## Searching among crystals that contain titanium for a crystal with a chosen volume per atom

The aim is to find which of 15 crystals that contain titanium has a volume per atom of 20.48 Å³, within 0.50 Å³, calculating one candidate at a time with rev-vdW-DF2 in VASP. Known values of mean atomic mass for the candidates are collected below.

| candidate | structure | mean atomic mass (u) |
|---|---|---|
| TiSn3S8 | Pm | 55.0 |
| TiSnTe2Se2 | P3m1 | 96.6 |
| Zr2TiSe4S2 | P-3m1 | 67.8 |
| TiWP2I2 | P-6m2 | 91.2 |
| TiSiSnC | Pmm2 | 51.7 |
| TiWSe3S | P3m1 | 83.4 |
| TiNbN2 | P4/mmm | 42.2 |
| ZrTiTeSe3 | P2_1/m | 83.9 |
| TiZn3 | Fm-3m | 61.0 |
| Zr2TiSe6 | R-3 | 78.2 |
| TiIrBr6 | C2/c | 89.9 |
| Ti2SnS6 | P-31m | 45.2 |
| Hf2TiSe5S | P3m1 | 92.4 |
| TiGe2SbTe5 | P3m1 | 105.9 |
| TiCrCl6 | R3 | 39.1 |

Among crystals that contain titanium, a higher mean atomic mass has mostly gone with a larger volume per atom in earlier results, and the choice here follows this.

The first candidate is TiNbN2, with a volume per atom of 10.27 Å³. Too low. Next is TiIrBr6, whose mean atomic mass of 89.9 u is higher, with a result of 26.72 Å³. From the last two results, a straight line points to a mean atomic mass of about 71.8 u. Closest to that is Zr2TiSe4S2, with 67.8 u, which gives 22.86 Å³. Joining the last two results by a straight line gives a mean atomic mass of about 54.2 u. TiSn3S8, with 55.0 u, is nearest among those left and yields 22.19 Å³. Too high. Next is Ti2SnS6, whose mean atomic mass of 45.2 u is lower, with a result of 20.32 Å³. That matches 20.48 Å³ closely enough, so the search stops after five runs.